We search for the biaxial strain in the (0001) plane that brings the volume per atom of Li6BiP (P-6m2) to 17.657 Å³ ± 0.050 Å³, using PET-OMAD-S in UPET. Runs are restricted to -1.5, -0.75, 0, +0.75 and +1.5 %, with no intermediate settings possible.

Starting from 0 % gives 17.411 Å³. The search moves to +1.5 %, because the value is too low and stretching a crystal usually gives it more volume. The result there is 17.941 Å³.

A linear estimate from the last two points gives about +0.70 %. The closest setting available, +0.75 %, gives 17.673 Å³. The tolerance is met, and the search concludes.